Screening crystals of space group C2 by band gap

Which of 11 crystals of space group C2 has a band gap of 1.764 eV, within 0.050 eV? I calculate the band gap with r2SCAN+rVV10 in VASP 6.6.1, one candidate at a time. Before these calculations, the structures were relaxed with r2SCAN+D3(BJ).

The mean atomic mass of each candidate is already known and is listed below.

```
candidate      mean atomic mass (u)
CuSbP2Se6                     72.11
TeSe2                         95.18
Zr3Te2Se2S2                   83.44
AgSbP2Se6                     76.54
NaSbP2Se6                     68.05
Zr2HfTe2Se2S2                 93.13
AuSbP2Se6                     85.45
Te2Se                        111.39
ZnGeCl6                       43.84
ZrHf2Te2Se2S2                102.83
Hf3Te2Se2S2                  112.53
```

Among crystals of space group C2, those with a higher mean atomic mass have mostly shown a smaller band gap in earlier results. I relied on this when selecting candidates. AgSbP2Se6 comes first, and its band gap is 1.234 eV. Since the value is below the target, I choose NaSbP2Se6, whose mean atomic mass is lower at 68.05 u. Its result is 1.408 eV. A linear estimate from the last two results points to a mean atomic mass near 50.68 u. The closest remaining candidate is ZnGeCl6, at 43.84 u, which gives 2.886 eV. The search ends here with no match. Judging by what I have computed and by the rule I followed, the mean atomic mass should lie between 43.84 u and 68.05 u. Among the candidates I have not yet tried, none lies there. Of all the crystals I did compute, NaSbP2Se6 came closest, with 1.408 eV.